Searching crystals of 5 elements for a given shear modulus

In this exercise I search 13 crystals of 5 elements for a shear modulus of 138.96 GPa, within 5.00 GPa, calculating one candidate at a time with PET-MAD-S 1.6 in UPET. For each candidate, the mean nearest-neighbour distance is known from earlier work, and I collect the values in the following table.

| candidate | structure | mean nearest-neighbour distance (Å) |
|---|---|---|
| ZnCdCu4Ge2Te8 | C2 | 2.594 |
| Mg2ZnCd2HgTe6 | C2 | 2.747 |
| Li2LaYCu4P4 | P-3m1 | 2.489 |
| ZrHfTiRuN4 | Pm | 2.152 |
| AlGaIn2SbAs3 | Pmm2 | 2.548 |
| Ti4NbRuC3N3 | Pm | 2.112 |
| ZrSi3GeSnN8 | R3m | 1.910 |
| CaAlInTe2S2 | C2 | 2.461 |
| Al2In2Sb2AsP | Pmm2 | 2.556 |
| BaSrMgWO6 | F-43m | 2.121 |
| HfTi2TaSi4Ge4 | C222 | 2.592 |
| Hf3SnTeSe2S5 | Cm | 2.601 |
| NbSiGe2Sn2C2 | P3m1 | 2.157 |

To pick candidates, I rely on what earlier results show for crystals of 5 elements: those with a larger mean nearest-neighbour distance mostly have a lower shear modulus. I start with Hf3SnTeSe2S5. The calculation gives 26.23 GPa. I need a higher value, so I go to a crystal with a smaller mean nearest-neighbour distance. For ZrSi3GeSnN8, with 1.910 Å, I get 139.39 GPa. This is the crystal I was after, which ends the search.